## On the share of Se replaced by Te required for a given mean nearest-neighbour distance of GaAuGeSe4 (I-4)

At what share of Se replaced by Te does the mean nearest-neighbour distance of GaAuGeSe4 (I-4) reach 2.539 Å, to within 0.010 Å? This question is addressed here by calculations with PBE in the unnamed plane-wave code. The set of settings at which calculations were possible is limited to 0, 25, 50, 75 and 100 %.

A first run is made at 0 %, giving 2.461 Å. A value that is too low at an extreme setting leaves only one direction open. Accordingly, 50 % was examined next, and it gave 2.543 Å.

The result is therefore within the tolerance, and the search concludes. Interpolating between the calculated points, a value of exactly 2.539 Å would correspond to roughly 47.6 %.